Selection of crystals of space group I-4m2 by maximum zone-centre phonon frequency without LO shift

The target is a maximum zone-centre phonon frequency without LO shift of 119.9 cm⁻¹, with a tolerance of 20.0 cm⁻¹. The candidates are 11 crystals of space group I-4m2. The maximum zone-centre phonon frequency without LO shift comes from PET-OMAD-S calculations in UPET 0.3.1, one crystal at a time.

The mean atomic mass of each candidate is already known and listed below.

| candidate | mean atomic mass (u) |
|---|---|
| Cd7Se2S5 | 78.9 |
| HfTaNb2C4 | 74.2 |
| ZrTa3Si4C8 | 52.7 |
| GeBiAsTe4 | 123.8 |
| Ge2Sn3C | 85.6 |
| Al3As2P | 43.6 |
| Ga3As2P | 65.0 |
| Al2GaIn2N5 | 42.3 |
| ScAl2N3 | 23.5 |
| AlGa4Sb5 | 91.5 |
| In3As2P | 87.5 |

Among crystals of space group I-4m2, those with a higher mean atomic mass mostly have a lower maximum zone-centre phonon frequency without LO shift. The search uses this as a guide.

The search starts with Ge2Sn3C. The result is 454.4 cm⁻¹. Above the target. The search turns to GeBiAsTe4, whose mean atomic mass is 123.8 u, a higher value. Its result is 129.7 cm⁻¹. The crystal meets the target. No further candidates are needed.